Finding the biaxial strain in the (100) plane at which BaCu2O2 (I4_1/amd) has the wanted mean nearest-neighbour distance

We want to find the biaxial strain in the (100) plane at which the mean nearest-neighbour distance of BaCu2O2 (I4_1/amd) comes to 1.9482 Å, to within 0.0030 Å, using r2SCAN calculations in VASP 6.6.1. The calculations can be done at -4.5, -3, -1.5 and 0 % and at no other settings.

The first run, at −3 %, gives 1.9554 Å. Our current value was too high. Physics helps here: stretching a crystal usually moves its atoms apart. That fixes the side of the next setting, −4.5 %, and the run there gave 1.9383 Å. The search ends without a match. The target, 1.9482 Å, falls between the results for the neighbouring settings −4.5 % and −3 %, and both lie outside the tolerance. We report −3 %, with 1.9554 Å, as the closest. A linear interpolation suggests the target would be reached at about −3.6 %.